Aim: find the strain along [110] under uniaxial stress at which the band gap of InSb (zinc blende) reaches 0.41 eV, within 0.01 eV. Calculations with HISS+SOC in the unnamed plane-wave code answer this. The choice of setting is limited to 0, +1.2, +2.4 and +3.6 %.

The search starts at 0 %. The result is 0.49 eV.

Run 1 was at an end of the available range. The value was too high. The search continues on the one remaining side. Setting +1.2 % gives 0.41 eV. This matches 0.41 eV within the tolerance. The search stops after two runs.